### Setting the pressure for a target volume per atom in Mg (hcp)

At which pressure does the volume per atom of Mg (hcp) reach 22.87 Å³, to within 0.04 Å³? Calculations with MEAM in LAMMPS 22 Jul 2025 answer the question. The available runs cover 0, 0.5, 1 and 1.5 GPa and nothing in between.

At 0 GPa, the first calculation yields 23.17 Å³. It is known that pressure lowers the volume per atom. With the current value too high, the search moves to 0.5 GPa and obtains 22.87 Å³. This result falls inside the tolerance, and the search stops here.